### Selecting among crystals that contain scandium by elastic constant C44

To find a crystal among 9 crystals that contain scandium with an elastic constant C44 of 62.14 GPa to within 2.00 GPa, sequential SevenNet-l3i5 calculations were carried out in SevenNet 0.13.0.

Prior calculations supplied the volume per atom for the candidates, which is tabulated as follows.

| candidate | volume per atom (Å³) |
|---|---|
| ScInO3 (cubic perovskite) | 13.464 |
| ScVCu2 (P4/mmm) | 15.376 |
| ScAlCu2O4 (P-3m1) | 11.622 |
| La2ScO2 (I4/mmm) | 27.752 |
| Y2Sc2AlN5 (R3m) | 12.218 |
| ScAl (CsCl type) | 19.313 |
| ScIn5N6 (R3) | 15.849 |
| LaScIn6 (P4/mmm) | 25.304 |
| ScAlO3 (R3) | 10.640 |

Among crystals that contain scandium, a larger volume per atom had mostly gone with a lower elastic constant C44 in earlier results, and this was used to select the next candidate. We began with ScIn5N6, which gave 42.91 GPa. The result fell short of the target, so a candidate with a smaller volume per atom was calculated next. For Y2Sc2AlN5, with 12.218 Å³, the result was 107.00 GPa. From a straight line through the two latest results, the target was expected near a volume per atom of 14.760 Å³. We therefore calculated ScVCu2, with 15.376 Å³, and obtained 61.15 GPa. This value fell within the tolerance, so the crystal was accepted and the search was concluded.